## Screening crystals of three elements for a specified Young's modulus

This section searches 9 crystals of three elements for a Young's modulus of 77.1 GPa, with a tolerance of 7.0 GPa. We compute the Young's modulus of one candidate after another with PET-OMat-S in UPET 0.3.1.

Previous calculations provide the volume per atom of all candidates, and the following table summarizes them.

```
candidate  structure  volume per atom (Å³)
MnCdTe2         P3m1                34.109
AgAuPd2         C2/m                16.490
CuAg2Rh         Cmmm                15.379
SiGe2Sn3        Imm2                29.074
Ni2SiGe       Pmn2_1                12.866
ScTlTe2         R-3m                32.194
MnFe4Co3       Im-3m                11.340
CoNi2Pt3      P4/mmm                13.364
Hf2CoPd      Heusler                17.063
```

The choice of the next candidate follows a trend seen in earlier results for crystals of three elements: a larger volume per atom mostly comes with a lower Young's modulus. A first calculation, for AgAuPd2, returns 112.8 GPa. Since the result exceeds the target, the next candidate has a larger volume per atom. We take Hf2CoPd (17.063 Å³) and find 77.2 GPa. The result meets the target of 77.1 GPa, so this crystal is the one sought.